To find the biaxial strain in the (001) plane that gives GaAlN2 (P-4m2) a minimum direct gap of 2.769 eV (within 0.010 eV), we ran a series of vdW-DF calculations in SIESTA. For this question, the choice is limited to -2, -1, 0, +1 and +2 %, since those are the only settings at which runs are possible.

A first calculation at 0 % returns 2.693 eV.

The value is below the target. With only one point we cannot tell the direction, so we try +1 %, which gives 2.636 eV.

The last two runs suggest, by a straight line, a setting of about −1.3 %. At −1 %, the closest available, the result is 2.748 eV.

Right direction, not far enough. At −2 %, further along, we get 2.797 eV.

This search finds no acceptable setting. The results for the adjacent settings −2 % and −1 % lie on either side of 2.769 eV, and both fall outside the tolerance. −1 % is closer, with 2.748 eV. By linear interpolation, the target corresponds to roughly −1.4 %.